Screening crystals of three elements for a wanted band gap

Here there are 15 crystals of three elements, and the goal is the one whose band gap comes to 6.5 eV, within 0.2 eV. Each candidate is calculated separately with HSE06, using the unnamed code. All crystal structures had been relaxed with PBEsol before these calculations were run.

For every candidate the mean atomic mass is already known, and here it is:

| candidate | structure | mean atomic mass (u) |
|---|---|---|
| LiAlO2 | P4_12_12 | 16.48 |
| CdPb3Te4 | Pm-3m | 155.55 |
| LaRh2Ge2 | I4/mmm | 98.00 |
| Cd2AsH | P4/mmm | 75.19 |
| Ca3CdO4 | P4/mmm | 37.08 |
| Bi4Te3Se3 | Pm | 145.56 |
| WPbO5 | Amm2 | 67.29 |
| ZrMoN2 | P-3m1 | 53.80 |
| WTeO6 | Fm-3m | 50.93 |
| CeSeO | half-Heusler | 78.36 |
| NbWO5 | Pmc2_1 | 50.96 |
| Sc3V3N8 | P-6 | 28.55 |
| ScGaO3 | R3c | 32.54 |
| LiTaF3 | P6_3/mmc | 48.98 |
| Al2CoO4 | spinel | 25.27 |

We lean on earlier results for crystals of three elements here, which show that those with a higher mean atomic mass mostly have a smaller band gap.

First up is Bi4Te3Se3, which gives 1.1 eV. Since that is too low, LiTaF3, with a lower mean atomic mass of 48.98 u, is next. Result: 0.0 eV. That went the wrong way: LiTaF3 takes us further from the target, which shows the mean atomic mass alone doesn't decide it. We keep going. We're below the target, so we pick LiAlO2, whose mean atomic mass of 16.48 u is lower. That gives 6.5 eV. That matches the target of 6.5 eV, so this is the crystal the search was after.